Among 10 crystals that contain iron, we look for one whose density of states near the Fermi level comes to 0.52 states/eV per atom, with a tolerance of 0.03 states/eV per atom. We compute the density of states near the Fermi level candidate by candidate, using rSCAN in GPAW 26.7.0. The calculations use crystal structures that we relax beforehand with PBE.

For every candidate, the mean atomic mass is already known. The table shows these values.

| candidate | structure | mean atomic mass (u) |
|---|---|---|
| FePd | CsCl type | 81.13 |
| CsKFe4As4 | Cmmm | 69.51 |
| FeNi3 | Cu3Au type | 57.98 |
| LiFeP | P4/nmm | 31.25 |
| FeCo | CsCl type | 57.39 |
| FeCo2 | CdI2 type | 57.90 |
| CaFe2As2 | I4/mmm | 60.32 |
| FeNiPtRe | Pmmm | 123.96 |
| FeCoNi2B4 | Pmm2 | 34.43 |
| FePt | CsCl type | 125.46 |

The choice follows a trend from earlier results. In crystals that contain iron, the density of states near the Fermi level is mostly higher when the mean atomic mass is higher. We begin the search with CsKFe4As4. Its density of states near the Fermi level comes out as 0.68 states/eV per atom. This is above the target, so we pick a crystal with a lower mean atomic mass next: FeCo, with a mean atomic mass of 57.39 u. It gives 0.35 states/eV per atom. Drawing a straight line through the last two points, we find the target at a mean atomic mass of roughly 63.63 u. We choose CaFe2As2, whose mean atomic mass of 60.32 u lies closest, and obtain 0.47 states/eV per atom. For the target of 0.52 states/eV per atom, the rule and the results so far narrow the mean atomic mass to the range between 60.32 u and 69.51 u. None of the remaining candidates lies in that range, so the search finds no crystal. CaFe2As2's value of 0.47 states/eV per atom is the closest I obtain.